Among 12 sheets that contain tellurium, the one with an effective electron mass of 0.07 mₑ, within 0.01 mₑ, is sought. Candidates are calculated one after another with PBE+D3(BJ), using VASP. For each candidate, the minimum direct gap has been determined in earlier calculations:

```
candidate            form  minimum direct gap (eV)
InBiTe2Se    single layer                     0.82
As2Te3           2 layers                     0.58
Bi2Te2Se         3 layers                     0.38
BiSb5Te6Se3  single layer                     0.94
In4TeSe2S    single layer                     1.45
ScBiSb2Te6   single layer                     1.17
ZnSnTe2      single layer                     1.17
BiSb3Te2Se4      2 layers                     0.51
ScBiTe2S     single layer                     0.87
Sc2Te3       single layer                     1.00
Sb6Te8S      single layer                     0.85
BiAsTeSe2    single layer                     1.25
```

In selecting candidates, use was made of the observation that sheets that contain tellurium with a larger minimum direct gap mostly have a larger effective electron mass, according to earlier results.

Starting with Sb6Te8S, the calculated value is 0.11 mₑ.

The value exceeds the target. The next candidate therefore has a smaller minimum direct gap: As2Te3, at 0.58 eV, which gives 0.07 mₑ.

This crystal is therefore the one sought.